To find the biaxial strain in the (001) plane that brings the minimum direct gap of Al4As3P (Pmm2) to 1.25 eV within 0.01 eV, a series of PBE+D3(BJ) calculations was run in Quantum ESPRESSO 7.5. The crystal structures had previously been relaxed with PBEsol. Calculations are, however, available only at 0, +1, +2 and +3 %, so the answer must be drawn from these settings alone.

A first calculation at +3 % produces 1.15 eV.
At the extreme setting tried first, the value came out too low. This leaves only the settings on one side of it, and of these +2 % is the next to be tried, yielding 1.25 eV.
This falls within the tolerance, and the search concludes after two runs.